**Selecting a candidate by band gap from crystals that contain lithium**

Target: a band gap of 4.1 eV, within 0.1 eV, among 11 crystals that contain lithium. Each candidate is calculated in turn with PBE in CP2K. Relaxation of the crystal structures had been carried out with PBEsol beforehand.

Each candidate's mean atomic mass is available beforehand, as listed here.

| candidate | mean atomic mass (u) |
|---|---|
| Li2GaRh (F-43m) | 46.6 |
| LiNbO3 (P2_1/c) | 29.6 |
| Li3AgCl4 (Pm-3m) | 33.8 |
| Li2ZrWO6 (P4/m) | 38.5 |
| LiIn3Ni6Sb3 (P-6m2) | 82.2 |
| Li4SiPbP4 (Amm2) | 38.7 |
| Li2MnCl4 (Cmmm) | 30.1 |
| Li2H2SeO5 (P2_1) | 17.5 |
| LiAgOs2O6 (R32) | 59.1 |
| LiAgF2 (P6_3/mmc) | 38.2 |
| LiAgH2O2 (Pm) | 24.8 |

As earlier results for crystals that contain lithium show, a higher mean atomic mass usually means a smaller band gap. Candidates are chosen with this in mind.

The first candidate is LiAgH2O2, and its band gap comes out as 0.0 eV. The value is below target. A lower mean atomic mass should help, so Li2H2SeO5 (mean atomic mass 17.5 u) was run next and gives 4.1 eV. This is the crystal the search was looking for, so it ends here.